# Adjusting biaxial strain in the (001) plane to reach a target strain normal to the plane in MnCu3 (Pmmm)

At which biaxial strain in the (001) plane does the strain normal to the plane of MnCu3 (Pmmm) reach 2.87 %, within 0.20 %? We answer this with calculations using PBEsol in VASP 6.6.1. Runs can be done at -3, -1.5, +1.5 and +3 %, and at no other setting.

Starting at -1.5 %, the calculation gives 1.22 %. The next run uses -3 % and gives 2.80 %. This choice follows from two facts: the value so far is too low, and a crystal that is stretched in a plane usually gets thinner across it. The result meets the target of 2.87 % within the tolerance. The search stops here.